## Control of mean nearest-neighbour distance in Hf3Se5S (single layer) by biaxial strain in its plane

This section searches for the biaxial strain in its plane that gives Hf3Se5S (single layer) a mean nearest-neighbour distance of 2.6411 Å, with a tolerance of 0.0009 Å. All runs use PBE, as implemented in VASP. Calculations are available only at 0, +0.8, +1.6 and +2.4 %.

A first calculation at 0 % gives 2.6228 Å. The value so far is too low. Since stretching a crystal usually moves its atoms apart, the next setting is +1.6 %, which gives 2.6353 Å. From a linear estimate through the last two points, the target lies at about +2.34 %. The run at the nearest available setting, +2.4 %, gives 2.6415 Å. This run is within the tolerance, and the search concludes after three runs.